The question is which of 8 crystals of three elements has a density of states near the Fermi level of 0.259 states/eV per atom, within 0.020 states/eV per atom. The density of states near the Fermi level is calculated with optB88-vdW in VASP, one candidate at a time. Geometries come from a separate, earlier relaxation with LDA. Known values of mean atomic mass for the candidates are as follows.

```
candidate	structure	mean atomic mass (u)
SiPb2C	R3m	113.6
AgAu2Sn	P-6m2	155.1
SnPbSb2	R3m	142.4
SiSn2C	R3m	69.4
SnPbBi2	R3m	186.0
SiGe2C	R3m	46.3
Si3Ge4Sn	P3m1	61.7
NiAuSn8	C222	120.5
```

Among crystals of three elements, a higher mean atomic mass mostly goes with a higher density of states near the Fermi level, according to earlier results. The search uses this trend to pick the next candidate.

Calculation starts with SiGe2C, whose density of states near the Fermi level comes out at 0.126 states/eV per atom.

The next candidate, SiSn2C, has a higher mean atomic mass of 69.4 u, chosen because the last result was too low. Its result is 0.210 states/eV per atom.

Since the result falls short of the target, the next choice is SiPb2C, whose mean atomic mass of 113.6 u is higher. It yields 0.317 states/eV per atom.

The results so far, read with the rule that directed the search, narrow the mean atomic mass of the wanted crystal to the range from 69.4 u to 113.6 u. No candidate not yet computed falls within it, so the search ends here after three runs. The best approach to the target of 0.259 states/eV per atom was 0.210 states/eV per atom, obtained for SiSn2C.